Target: a lattice parameter b of 3.13 Å ± 0.01 Å for Sc2AlGaO6 (Cm). Setting varied: pressure. Method: PBE, run in SIESTA. Only the settings 0, 2.5, 5 and 7.5 GPa are available for runs.

A first run at 0 GPa yields 3.21 Å. 2.5 GPa is chosen next, because the value is too high and pressure usually shortens the lattice parameters. It gives 3.19 Å. Since the last step fell short, the search goes on to 7.5 GPa, which gives 3.14 Å. That is within the tolerance. The search stops here, after three runs.